### Using the biaxial strain in the (001) plane to bring the density of GaInP2 (Pmn2_1) to a wanted value

For GaInP2 (Pmn2_1), we look for the biaxial strain in the (001) plane at which the density comes to 4.402 g/cm³, allowing a deviation of 0.005 g/cm³. Each run uses MACE-MPA-0 in MACE 0.3.16. Calculations are available only at the following settings: -2.25, -1.5, -0.75 and 0 %.

A first calculation at 0 % returns 4.310 g/cm³. The value so far is too low. Because stretching a crystal usually lowers its density, the next setting should lie on the side this indicates, so we try −1.5 %. It gives 4.371 g/cm³. From a linear estimate based on the last two results, the target lies near −2.26 %. At −2.25 %, the closest setting, the result is 4.401 g/cm³. That value lies close enough to the target of 4.402 g/cm³, and the search stops after three runs.